The question considered here is which share of Ga replaced by Al brings the transverse speed of sound of Ga2PN (Pmn2_1) to 3.209 km/s, to within 0.070 km/s. It is answered by calculations in MACE with MACE-MPA-0. Runs were possible at 0, 25, 50, 75 and 100 % only, and the discussion below is confined to these settings.

The first calculation, at 50 %, gives 3.380 km/s. The result is too high. Since one run alone does not indicate the direction in which to proceed, a further calculation follows at 25 %, which yields 3.188 km/s.

With this result, the target of 3.209 km/s is met within the tolerance, and the search concludes after two runs. Between the runs, interpolation gives about 27.7 % as the setting at which the value would be exactly 3.209 km/s.